At which strain along [010] under uniaxial stress does the band gap of YAl2In2N5 (Cm) come to 1.074 eV, within 0.007 eV? This is answered with PBE in Quantum ESPRESSO. The calculations cover only the settings -2, -1, 0, +1 and +2 %.

The first run, at -1 %, gives 1.119 eV. The result is too high, but one run cannot show which way to move. A second run at -2 % gives 1.077 eV. The result is close enough to the target. The search took two runs.